The biaxial strain in the (0001) plane required for the volume per atom of NbSe2 (R3m) to reach 20.4 Å³, within a tolerance of 0.1 Å³, is located by a series of PBE+D3(BJ) runs in VASP. Calculations were restricted to -4.5, -3, -1.5 and 0 %.

The search is started at -3 %, where 19.9 Å³ is obtained. The value obtained so far was too low. Since stretching a crystal usually gives it more volume, the search was moved to -1.5 %, where 20.4 Å³ was obtained. This result is within the tolerance, so the search was concluded.